## Which of the crystals of four elements has the desired maximum zone-centre phonon frequency without LO shift?

The question is which of 12 crystals of four elements has a maximum zone-centre phonon frequency without LO shift of 185.6 cm⁻¹, within 20.0 cm⁻¹. The maximum zone-centre phonon frequency without LO shift was calculated for one candidate at a time, with PBE+D3(BJ) in VASP 6.6.1. From earlier calculations, the mean nearest-neighbour distance is already available for all candidates:

| candidate | structure | mean nearest-neighbour distance (Å) |
|---|---|---|
| LuScI2O2 | P4mm | 2.5087 |
| Sc2Te2ICl | P3m1 | 2.8022 |
| Hf2BrN2Cl | Pmm2 | 2.3020 |
| WMoSe3S | Cm | 2.4673 |
| BiSbI3Cl3 | P3 | 2.8303 |
| B8AsPN6 | Pmm2 | 1.5232 |
| ZnCdAsI | P3m1 | 2.5978 |
| HfPtSe2S2 | Pm | 2.4790 |
| ZrPbI2O2 | P4mm | 2.5756 |
| Zr3HfSe6S2 | Pm | 2.6119 |
| ZrPtSn2Se8 | P2/m | 2.6116 |
| NaGaTeSe | R3m | 2.7477 |

Among crystals of four elements, a larger mean nearest-neighbour distance has generally gone together with a lower maximum zone-centre phonon frequency without LO shift in earlier results. The selection here is guided accordingly.

For the first candidate, HfPtSe2S2, the maximum zone-centre phonon frequency without LO shift comes out as 327.1 cm⁻¹. Since the result is above the target, I chose a crystal with a larger mean nearest-neighbour distance, namely ZrPtSn2Se8 (2.6116 Å), which gave 232.1 cm⁻¹. A linear estimate from the last two points places the target near a mean nearest-neighbour distance of 2.6765 Å. The closest remaining candidate is Zr3HfSe6S2, at 2.6119 Å, which yielded 309.0 cm⁻¹. This result for Zr3HfSe6S2 runs against the expected trend, so the mean nearest-neighbour distance cannot be relied on entirely. Since the result is above the target, I chose a crystal with a larger mean nearest-neighbour distance, namely NaGaTeSe (2.7477 Å), which gave 178.8 cm⁻¹. That matches the target of 185.6 cm⁻¹, so this crystal is the one looked for.